We search 10 crystals that contain zinc for a band gap of 1.75 eV, allowing 0.10 eV. The band gap of each candidate is computed separately with r2SCAN+D3(BJ) in GPAW. The crystal structures had been relaxed with PBE before these calculations. For every candidate, the mean atomic mass is known beforehand and given below.

\begin{tabular}{lrr}
\hline
candidate & structure & mean atomic mass (u) \\
\hline
ZnCdTe2 & R3m & 108.2 \\
ZnIn2Se4 & spinel & 87.3 \\
ZnAl2O4 & spinel & 26.2 \\
ZnSiCl6 & R-3 & 38.3 \\
ZnCu & CsCl type & 64.5 \\
MgZnO2 & R-3m & 30.4 \\
Zn2BeTeS2 & Imm2 & 55.2 \\
ZnO & wurtzite & 40.7 \\
MgZnCdTe3 & P3m1 & 97.5 \\
MgZnO2 & P4/mmm & 30.4 \\
\hline
\end{tabular}

Among crystals that contain zinc, a higher mean atomic mass has mostly gone with a smaller band gap in earlier results, and the search uses this as a guide. We begin with ZnIn2Se4, which gives 0.55 eV. To raise the value, the next candidate has a lower mean atomic mass. This is Zn2BeTeS2 at 55.2 u, giving 1.76 eV. That meets the target of 1.75 eV within the tolerance. The search ends here, after two runs.